Calculations with PBEsol in VASP serve to find the biaxial strain in the (100) plane at which the volume per atom of PbTiO3 (P4mm) equals 12.76 Å³ within 0.03 Å³. Runs could be performed at 0, +1.2, +2.4 and +3.6 % and at no other settings.

At 0 %, the first run yields 12.58 Å³. The value so far is too low. Since stretching a crystal usually gives it more volume, the next setting is +2.4 %, which gives 12.97 Å³. A straight line through the last two runs reaches the target at about +1.1 %. The nearest available setting, +1.2 %, gives 12.77 Å³. The result meets the target of 12.76 Å³ within the tolerance, so the search stops here.